From a set of 12 crystals that contain yttrium, a crystal with a net spin moment per atom of 0.186 μB, allowing a deviation of 0.030 μB, is to be found. Each candidate is calculated individually in VASP at the PBEsol level. The mean nearest-neighbour distance of each candidate, known from earlier calculations, is listed below.

| candidate | structure | mean nearest-neighbour distance (Å) |
|---|---|---|
| YTiAl2O6 | R32 | 1.9214 |
| YCo5 | P6/mmm | 2.4602 |
| Ce2LuYO6 | P3m1 | 2.2710 |
| YScTi2O6 | P2_1/c | 2.0134 |
| ErYZnCd | F-43m | 3.1292 |
| YFeNi3Cu | P-6m2 | 2.4695 |
| YTiO3 | P6_3/mmc | 2.0324 |
| CeLu2YO6 | R32 | 2.1724 |
| YFePt4 | P-6m2 | 2.6822 |
| Y2Mn2AlSb | Amm2 | 2.7356 |
| YCo4B | P6/mmm | 2.2250 |
| Y2Mo2O7 | Fd-3m | 2.0678 |

Candidates are selected using a trend found in earlier results for crystals that contain yttrium: those with a larger mean nearest-neighbour distance mostly have a larger net spin moment per atom. The calculation of YTiAl2O6 is carried out first and gives 0.100 μB. This result is below the target, so a crystal with a larger mean nearest-neighbour distance is taken next: YScTi2O6, whose mean nearest-neighbour distance is 2.0134 Å. It gives 0.199 μB. This crystal is therefore accepted as the one looked for, and the search is concluded.